From 14 crystals that contain tellurium, a crystal with a minimum direct gap of 1.034 eV, within 0.030 eV, is to be found. Candidates are calculated singly with rev-vdW-DF2 in VASP 6.6.1.

For each candidate, the formation energy from previous calculations is shown in the table below.

| candidate | structure | formation energy (eV/atom) |
|---|---|---|
| W2Mo2TeSe7 | P3m1 | -0.541 |
| GeTe | wurtzite | 0.078 |
| LaTeCl | P6_3mc | -1.966 |
| Bi3SbTe6 | R3m | -0.201 |
| Ge4SnTe2S3 | R3m | -0.267 |
| GeSb2Te4 | R3m | -0.111 |
| SnPb4Te4S | R3m | -0.416 |
| WTeSe | Pnnm | -0.290 |
| ZrGeTe4 | Cmc2_1 | -0.519 |
| W2Mo2Te6SeS | Pm | -0.298 |
| PbPTe3 | R-3 | -0.058 |
| GeSnBi4Te8 | C2/m | -0.217 |
| GeSnBi2Te5 | R3m | -0.193 |
| Bi2Te2S | Cm | -0.216 |

Earlier results for crystals that contain tellurium show that those with a higher formation energy mostly have a smaller minimum direct gap. This is used to guide the choice of candidates.

Bi2Te2S is calculated first, giving 0.464 eV.

Since the value is too low, W2Mo2TeSe7 is calculated next for its lower formation energy of -0.541 eV/atom. The result is 0.883 eV.

Too low. A lower formation energy is chosen next, that of LaTeCl (-1.966 eV/atom), which yields 2.293 eV.

For the target of 1.034 eV, the search was concluded without a result. It is inferred from the computed values and the search rule that a formation energy between -1.966 eV/atom and -0.541 eV/atom would be needed. No untried candidate is found in that window. The closest computed value, 0.883 eV, belongs to W2Mo2TeSe7.